The objective was a maximum gap near the Fermi level of 1.18 eV, within 0.04 eV, from one of 9 point defects in crystals that contain boron. Candidates were calculated one after another in GPAW with LDA. Earlier calculations had given the following values of change in volume per atom for the candidates.

```
candidate	crystal structure	defect	change in volume (%)
Al3BAs4	R3m	Ga-doped, cell of 32 atoms	0.0
BP	zinc blende	S-doped, cell of 54 atoms	-0.2
B2SbAs	R3m	Ge-doped, cell of 28 atoms	3.7
Ga5BP6	P3m1	S-doped, cell of 36 atoms	0.1
AlBAs2	R3m	S-doped, cell of 28 atoms	-1.9
CuBS2	I-42d	25% Zn	1.1
B3SbAs2	Imm2	Te-doped, cell of 30 atoms	1.9
AlBO3	R-3c	16.7% P	18.0
Al3BN4	P-43m	Si-doped, cell of 32 atoms	2.3
```

The choice was guided by earlier results for point defects in crystals that contain boron, among which a larger change in volume per atom mostly went with a larger maximum gap near the Fermi level.

1. The initial candidate, Ge-doped B2SbAs, yielded a maximum gap near the Fermi level of 0.54 eV.
2. To bring the value up, a larger change in volume per atom was needed. AlBO3 with 16.7% P, at 18.0 %, was calculated and returned 1.16 eV.

The result met the target of 1.18 eV within the tolerance, so this was the crystal being sought.